# Finding the biaxial strain in the (010) plane that gives ZrHfO4 (P2_1/m) a chosen band gap

At which biaxial strain in the (010) plane does the band gap of ZrHfO4 (P2_1/m) reach 4.256 eV, within 0.004 eV? We answer this with calculations using PBE in VASP 6.6.1. Only a fixed set of settings is available. These are -1.5, -1, -0.5 and 0 %.

We start at -1 %. The result is 4.211 eV. The result is below the target. We do not yet know the direction. A second run at 0 % gives 4.258 eV. This value is close enough to the target. No further runs are needed. By interpolation between the runs, the value 4.256 eV lies at about -0.043 %.